So here's the problem: of 9 films with (0001) faces, which one has a surface energy of 0.335 J/m², to within 0.070 J/m²? We'll compute the surface energy one candidate at a time, with MEAM in LAMMPS. We can start from what earlier calculations tell us, namely the mean nearest-neighbour distance of each candidate:

```
candidate	crystal structure	film	mean nearest-neighbour distance (Å)
Al3Ni2(0001)	P-3m1	4.9 Å	2.417
LiMg2(0001)	P6_3/mmc	7.6 Å	3.038
TiNi3(0001)	P6_3/mmc	10.3 Å	2.506
Li(0001)	hcp	20.0 Å	3.064
CoCu2(0001)	P-3m1	12.7 Å	2.523
Ti(0001)	hcp	13.9 Å	2.871
Pb(0001)	hcp	14.6 Å	3.433
CoNi2(0001)	CdI2 type	12.0 Å	2.463
MnFe2(0001)	CdI2 type	4.9 Å	2.399
```

Earlier results for films with (0001) faces show that those with a larger mean nearest-neighbour distance mostly have a lower surface energy. That gives us a way to choose the next candidate.

First we calculate Al3Ni2(0001). The result is 1.170 J/m². Since that's too high, we look for a larger mean nearest-neighbour distance. For Ti(0001) the mean nearest-neighbour distance is 2.871 Å, and the result is 2.032 J/m². The rule of thumb doesn't hold for Ti(0001): the result got further from the target, so other things matter besides the mean nearest-neighbour distance. We're over the target, so the next candidate should have a larger mean nearest-neighbour distance. Pb(0001) has 3.433 Å, and it comes out at 0.354 J/m². Since the result is within the tolerance of the target value, this is the crystal we wanted.